The question here is which share of Hf replaced by Zr gives Y2Hf2O7 (Fd-3m) a band gap of 2.95 eV, within 0.02 eV. We calculate the band gap with PW91, using SIESTA 5.4.2. The crystal structures come from an earlier relaxation with PBE. Only the settings 0, 25, 50, 75 and 100 % are open to us for calculations.

At 50 %, our first run yields 3.04 eV. The value lies above the target. Since a single run does not tell us the direction, we try 0 % next and obtain 3.31 eV. Drawing a straight line through the last two results, we place the target at about 67 %. At 75 %, the nearest setting we can use, the result is 2.94 eV. Since the value is within the tolerance, the search ends.